Question: which of 10 crystals that contain palladium has a maximum atomic spin moment of 3.022 μB, within 0.100 μB? The maximum atomic spin moment is calculated for one candidate at a time, with revPBE in GPAW. Structures used here were first relaxed at the PBEsol level.

The table below gives the density of states near the Fermi level of the candidates as found in earlier calculations.

```json
[
  {"candidate": "MnFeNi3Pd3", "structure": "Pmm2", "DOS within 0.2 eV of the Fermi level (states/eV per atom)": 0.7},
  {"candidate": "Co3Pd", "structure": "P-6m2", "DOS within 0.2 eV of the Fermi level (states/eV per atom)": 1.0},
  {"candidate": "FePd", "structure": "CsCl type", "DOS within 0.2 eV of the Fermi level (states/eV per atom)": 1.4},
  {"candidate": "NiPd", "structure": "P-3m1", "DOS within 0.2 eV of the Fermi level (states/eV per atom)": 1.9},
  {"candidate": "Ni3Pd", "structure": "P-6m2", "DOS within 0.2 eV of the Fermi level (states/eV per atom)": 2.0},
  {"candidate": "FePd3", "structure": "P4/mmm", "DOS within 0.2 eV of the Fermi level (states/eV per atom)": 0.7},
  {"candidate": "FeCoNiPd", "structure": "Pmmm", "DOS within 0.2 eV of the Fermi level (states/eV per atom)": 0.7},
  {"candidate": "Fe3Pd", "structure": "P-6m2", "DOS within 0.2 eV of the Fermi level (states/eV per atom)": 1.2},
  {"candidate": "MnPd", "structure": "P4/mmm", "DOS within 0.2 eV of the Fermi level (states/eV per atom)": 0.4},
  {"candidate": "FePd", "structure": "P4/mmm", "DOS within 0.2 eV of the Fermi level (states/eV per atom)": 0.6}
]
```

Choice of candidate uses a trend from earlier results: among crystals that contain palladium, those with a higher density of states near the Fermi level mostly have a smaller maximum atomic spin moment.

1. Starting with Ni3Pd, the maximum atomic spin moment comes out at 0.760 μB.
2. To bring the value up, FePd3 is chosen (density of states near the Fermi level 0.7 states/eV per atom, lower). Result: 3.022 μB.

Close enough to 3.022 μB, so this crystal is the answer. Stopped after two runs.